## Which pressure gives Ta3Al3C5 (P6_3/mmc) the wanted density

Here is how I found the pressure at which Ta3Al3C5 (P6_3/mmc) has a density of 9.556 g/cm³, to within 0.030 g/cm³. All runs were done with PBEsol in VASP 6.6.1. I should add that I can only run the calculations at 0, 5, 10, 15 and 20 GPa and at nothing in between.

I started at 0 GPa and got 9.377 g/cm³. Since the value was too low and pressure raises the density, the sensible next step was 5 GPa. It gave 9.563 g/cm³. Since this lies within the tolerance, the search was complete after two runs.